Which of 9 point defects in crystals that contain mercury has a change in volume per atom of -2.4 %, within 0.1 %? The change in volume per atom is calculated with PBE+D3 in CP2K 2026.2, one candidate at a time.

For each candidate, the distance to the site's neighbours from earlier calculations is given in the table.

```
candidate   crystal structure                      defect  mean distance to neighbours (Å)
HgCdTe2                   R3m  In-doped, cell of 28 atoms                           2.8727
Ag5Hg                    P3m1                      10% Au                           2.9112
Cd5HgTe3S3               P3m1   P-doped, cell of 36 atoms                           2.4992
Cd3Hg2Te5               I-4m2                      20% As                           2.6370
CdHgTeSe                  R3m  In-doped, cell of 28 atoms                           2.7685
Cd2HgTe2Se               P3m1                    12.5% As                           2.5795
CdHgI4                  P-4m2                    6.25% Te                           2.7837
HgS                    P3_221  In-doped, cell of 24 atoms                           2.6000
K4HgP2                   R-3m  Sr-doped, cell of 28 atoms                           3.6210
```

Earlier results for point defects in crystals that contain mercury show that those with a larger distance to the site's neighbours mostly have a larger change in volume per atom. This trend guides the choice of candidates.

The search begins with CdHgI4 with 6.25% Te. Its change in volume per atom is -1.1 %. This is too high, so a crystal with a smaller distance to the site's neighbours is next: Cd2HgTe2Se with 12.5% As, with a distance to the site's neighbours of 2.5795 Å. It gives -2.4 %. The crystal matches the target value -2.4 % within the tolerance, which ends the search.